Which of the crystals of space group Imma has the wanted maximum zone-centre phonon frequency without LO shift

The task is to find a crystal with a maximum zone-centre phonon frequency without LO shift of 253.6 cm⁻¹, within 50.0 cm⁻¹, among 12 crystals of space group Imma. Calculations run one by one with PET-OMat-S in UPET.

The mean nearest-neighbour distance of each candidate is known from earlier calculations. The table below lists them.

| candidate | mean nearest-neighbour distance (Å) |
|---|---|
| Hf2SiN4 | 2.005 |
| ZnGeH6 | 1.687 |
| NbCoRu | 2.593 |
| ZnSnH6 | 1.828 |
| PdWS4 | 2.412 |
| FePtB2 | 2.024 |
| SrTiMnSe4 | 2.609 |
| ZnSiH6 | 1.620 |
| TiSnSe4 | 2.617 |
| TiVW | 2.711 |
| LaMnCo | 2.726 |
| MnFeAgO4 | 2.021 |

Guide for this search: among crystals of space group Imma, those with a larger mean nearest-neighbour distance mostly have a lower maximum zone-centre phonon frequency without LO shift. This comes from earlier results.

Candidate 1 is MnFeAgO4. The calculated maximum zone-centre phonon frequency without LO shift is 600.7 cm⁻¹.

The result is above the target. PdWS4 has a larger mean nearest-neighbour distance (2.412 Å) and is tried next. It gives 355.3 cm⁻¹.

Linear estimate from the last two results: mean nearest-neighbour distance of about 2.574 Å. Nearest remaining candidate: NbCoRu, 2.593 Å. Result: 323.1 cm⁻¹.

Too high. So the next pick has a larger mean nearest-neighbour distance. TiSnSe4, with 2.617 Å, gives 265.1 cm⁻¹.

This crystal fits. The search is complete after four runs.